**Finding the right strain along [010] under uniaxial stress for a target minimum direct gap of Si2PbC3 (Imm2)**

We want to find the strain along [010] under uniaxial stress at which Si2PbC3 (Imm2) has a minimum direct gap of 0.658 eV, to within 0.010 eV. The calculations use PBE in VASP. Only the settings 0, +0.8, +1.6 and +2.4 % can actually be computed here.

A first run at +1.6 % comes out at 0.573 eV.

This lies below the target. To see which way the value moves, we run at +2.4 % as well and get 0.488 eV.

Going by a straight line through the two latest runs, the target sits at about +0.80 %. We run at +0.8 % and obtain 0.658 eV.

This lands close enough to 0.658 eV, and we stop.